This search sought the share of Fe replaced by Pd giving FeCoNi (P3m1) a volume per atom of 11.2 Å³, within 0.1 Å³. All runs used EAM with LAMMPS. Runs were possible only at 0, 33.3, 66.7 and 100 %.

A first calculation at 33.3 % returned 11.7 Å³. One run above the target left the direction open, so the next was made at 0 %. It gave 11.2 Å³. As this lay within the tolerance, the search stopped here, having used two runs.